# Finding the pressure that gives In4SiO8 (C2/m) a chosen lattice parameter a

This search uses PBEsol in Quantum ESPRESSO to find the pressure at which In4SiO8 (C2/m) reaches a lattice parameter a of 12.70 Å within 0.02 Å. The calculations can only be run at the following settings: 0, 1.5, 3 and 4.5 GPa.

A first run at 0 GPa returns 13.13 Å. The result so far is too high. Since pressure usually shortens the lattice parameters, the next setting should lie on the side that corrects this, so we ran 3 GPa, which gave 12.79 Å.

We moved in the right direction but stopped short of the target. Going on to 4.5 GPa gives 12.69 Å. This meets the target within the tolerance, and the search stops here. All together, three runs were made.

All runs mentioned so far appear below, listed in the order they were made.

| pressure (GPa) | a (Å) |
|---|---|
| 0 | 13.13 |
| 3 | 12.79 |
| 4.5 | 12.69 |